# Screening crystals of space group Pm by maximum zone-centre phonon frequency without LO shift

The aim is a crystal with a maximum zone-centre phonon frequency without LO shift of 378 cm⁻¹, within 20 cm⁻¹, chosen from 14 crystals of space group Pm. Candidates are calculated one by one with MACE-MPA-0 in MACE 0.3.16. Here is the mean nearest-neighbour distance of each candidate, as found in earlier calculations.

| candidate | mean nearest-neighbour distance (Å) |
|---|---|
| Ba2SrPb3O9 | 2.2991 |
| Si2SnPbO8 | 1.8907 |
| MgCd5Se3S3 | 2.5743 |
| Fe5CoNi2B8 | 1.9572 |
| Co2PdIrSi4 | 2.3226 |
| Ge2BiSb3Te8 | 2.9889 |
| LuYAl2O6 | 1.9393 |
| MnCo4W3P4 | 2.2619 |
| Mg3CdHg4O8 | 2.0870 |
| Hf2NbWO8 | 2.0679 |
| PdPt3Si3Ge | 2.4488 |
| Co6NiRu | 2.4845 |
| PtIrSiGe | 2.4493 |
| Zn3CdTe2Se2 | 2.5714 |

For crystals of space group Pm, I know from earlier results that the maximum zone-centre phonon frequency without LO shift mostly falls as the mean nearest-neighbour distance rises. Where I need a lower maximum zone-centre phonon frequency without LO shift, I pick a candidate whose mean nearest-neighbour distance is larger. For Mg3CdHg4O8, the first candidate, I find 565 cm⁻¹. The result is too high. The next candidate should have a larger mean nearest-neighbour distance, so I take Co2PdIrSi4, with 2.3226 Å, and obtain 384 cm⁻¹. The result lies within the tolerance of the target, which makes this the crystal I wanted.